The question was what biaxial strain in the (001) plane brings the strain normal to the plane of Nb4AsP3 (Pmm2) to -1.593 %, give or take 0.200 %. I searched for the answer with r2SCAN in VASP. Runs are possible only at -2, -1, +1 and +2 %.

Starting at -1 %, I got a value of 0.927 %. The last result was too high, and since a crystal that is stretched in a plane usually gets thinner across it, +1 % was the sensible next setting. That run gave -0.878 %.

A linear estimate from the two latest runs gives about +1.8 %. The nearest available setting is +2 %, and there the result was -1.692 %. This meets the target of -1.593 % within the tolerance, and I ended the search after three runs.